### Matching a target effective hole mass within crystals that contain nitrogen

I want to find which of 9 crystals that contain nitrogen has an effective hole mass of 0.43 mₑ, within 0.06 mₑ. I calculate the effective hole mass one candidate at a time with PBE in the unnamed plane-wave code. The minimum direct gap of each candidate is known from earlier calculations:

```
candidate      structure  minimum direct gap (eV)
ZrSi4GeN8             Pm                    2.610
Sc3InN4             Pmm2                    1.399
Sc3AlGaN5            R3m                    1.573
YGaIn2N4              Cm                    0.565
AlGaInN3              Cm                    0.955
Sc2Al3BN6             Cm                    2.875
Ga5InN6             P3m1                    0.706
Mg2Zn2Si4P3N5         P1                    1.921
Sc2Al3BN6           P3m1                    2.488
```

The choice is guided by earlier results for crystals that contain nitrogen, where a larger minimum direct gap has mostly come with a larger effective hole mass.

1. My first calculation is for ZrSi4GeN8. The result is 1.24 mₑ.
2. The result is too high. Next is Sc3AlGaN5, whose minimum direct gap is smaller at 1.573 eV, and it gives 0.66 mₑ.
3. Going by a straight line through the last two results, the target lies near a minimum direct gap of 1.162 eV. The closest remaining candidate is AlGaInN3, at 0.955 eV, which gives 0.35 mₑ.
4. The value falls short, so the next candidate is Sc3InN4, with the larger minimum direct gap of 1.399 eV. I get 0.41 mₑ.

The result is close enough to 0.43 mₑ, which makes this the crystal I was after.